This section determines, by PBEsol calculations in GPAW, the share of As replaced by P that brings the lattice parameter b of CoNiAs2 (Pmma) to 3.47 Å within 0.01 Å. Runs can be performed at 0, 25, 50, 75 and 100 %, and at no other setting.

A first calculation at 75 % returns 3.44 Å.

The value is below the target. To find which way the setting must move, a second run is made at 25 %, which gives 3.53 Å.

From the last two runs a linear estimate gives about 58 %, so the next run is at 50 %, the nearest setting to it. It returns 3.47 Å.

The result, 3.47 Å at 50 %, lies within the tolerance. The search ends after three runs.